I sought the share of Zn replaced by Mg at which the lattice parameter c of Zn4TeS3 (Amm2) reaches 11.563 Å within 0.020 Å, using PBE calculations in VASP 6.6.1. Calculations can be carried out only at the following settings: 0, 25, 50, 75 and 100 %.

The initial calculation at 0 % resulted in 11.260 Å.

My first run, at an end of the range of settings, fell short of the target. With every remaining setting on one side of it, I continued with 50 % and obtained 11.556 Å.

I consider the search complete at 50 %, where I obtain 11.556 Å. In all, it required two runs.